Among 10 crystals that contain aluminium, one is sought whose formation energy equals -0.784 eV/atom to within 0.040 eV/atom. Candidates are calculated in turn with PBE+D3(BJ), using CP2K 2026.2. The volume per atom of each candidate, known from earlier calculations, is listed in the table below.

| candidate | structure | volume per atom (Å³) |
|---|---|---|
| AlPTe2S2 | C2 | 28.853 |
| Al2GaAsP2 | I-4m2 | 21.130 |
| LiAlS2 | R3m | 19.059 |
| AlInSbAs | P3m1 | 28.954 |
| AlBiS3 | R3c | 20.951 |
| AlGaIn2P4 | R3m | 23.010 |
| Al4As3P | Pmm2 | 22.142 |
| BaAlGe | P-6m2 | 28.231 |
| AlBSb2 | P-6m2 | 28.786 |
| Al2O3 | Cmcm | 8.229 |

Among crystals that contain aluminium, a larger volume per atom has generally gone together with a higher formation energy in earlier results, and the search makes use of this. The first calculation concerns Al2GaAsP2, and the result is -0.496 eV/atom. As the result exceeds the target, the next candidate should have a smaller volume per atom. AlBiS3, with 20.951 Å³, gives -0.791 eV/atom. This value agrees with the target of -0.784 eV/atom within the tolerance, so this crystal is the one sought.